# Among crystals of four elements, a crystal with a given volume per atom

Among 11 crystals of four elements, the aim is to find one with a volume per atom of 26.86 Å³, within 0.30 Å³, by calculating the volume per atom with PBE+D3(BJ) in VASP for one candidate after another. Each candidate's mean atomic mass is known beforehand and appears in the table below.

```json
[
  {"candidate": "HfPtTe2Se2 (Pm)", "mean atomic mass (u)": 131.1},
  {"candidate": "ZrMoTeS3 (P3m1)", "mean atomic mass (u)": 68.5},
  {"candidate": "W3MoTeS7 (Cm)", "mean atomic mass (u)": 83.3},
  {"candidate": "Nb3VSe4S4 (P3m1)", "mean atomic mass (u)": 64.5},
  {"candidate": "ReSnTeS3 (P3m1)", "mean atomic mass (u)": 88.1},
  {"candidate": "HfSnTe2S2 (P2/m)", "mean atomic mass (u)": 102.8},
  {"candidate": "ReW2MoS8 (P3m1)", "mean atomic mass (u)": 75.5},
  {"candidate": "Na2Bi2SO3 (Imm2)", "mean atomic mass (u)": 68.0},
  {"candidate": "PtGeSe2S2 (P3m1)", "mean atomic mass (u)": 81.6},
  {"candidate": "GaAgTeSe (P-6m2)", "mean atomic mass (u)": 96.0},
  {"candidate": "WSnSe2S2 (Cm)", "mean atomic mass (u)": 87.4}
]
```

The choice is guided by earlier results for crystals of four elements: in these, a higher mean atomic mass mostly comes with a larger volume per atom. For GaAgTeSe, the first candidate, the result is 25.80 Å³. The value falls short, so the choice falls on a higher mean atomic mass: HfSnTe2S2 (102.8 u) yields 26.93 Å³. Since this is within the tolerance of the target value, this crystal is the one that was looked for, found after two runs.